**A search for a wanted density among crystals that contain aluminium**

Which of 14 crystals that contain aluminium has a density of 1.68 g/cm³, within 0.10 g/cm³? Calculations in VASP with PBE answer this, one candidate after another. The table below lists the mean atomic mass of each candidate. These values are already known.

| candidate | structure | mean atomic mass (u) |
|---|---|---|
| AlIn3Sb2N2 | P3m1 | 80.37 |
| Al4GaRu2 | C2/m | 54.26 |
| Al4Pt | Im-3m | 60.60 |
| Na2Ta2AlSi | P4/mmm | 77.16 |
| Al3BiO3 | Cm | 48.27 |
| NaAl | Pmmn | 24.99 |
| Al2BSe | P-3m1 | 35.94 |
| Al4Pt | P-6m2 | 60.60 |
| YAl2N3 | I4/mmm | 30.82 |
| Al3B2Sb | P6mm | 37.39 |
| AlB3Sb4 | C2 | 68.31 |
| NbAl2 | P6/mmm | 48.96 |
| KAl3 | Cu3Au type | 30.01 |
| TaAl5 | P4/mmm | 52.64 |

Earlier results for crystals that contain aluminium help here. In them, mean atomic mass and density mostly increase together. The choice of candidate follows from this.

TaAl5 is the first candidate. It gives a density of 2.54 g/cm³.

This result is too high. A crystal with a lower mean atomic mass is tried next. That is Al3B2Sb, with a mean atomic mass of 37.39 u. It gives 2.85 g/cm³.

The result for Al3B2Sb is further from the target than before. This runs against the rule of thumb. Other factors besides the mean atomic mass play a part. The search continues. Since the result is too high, the next candidate has a lower mean atomic mass. It is NaAl, whose mean atomic mass is 24.99 u. The calculation gives 1.65 g/cm³.

This is within the tolerance of the target. This crystal is the one we were looking for.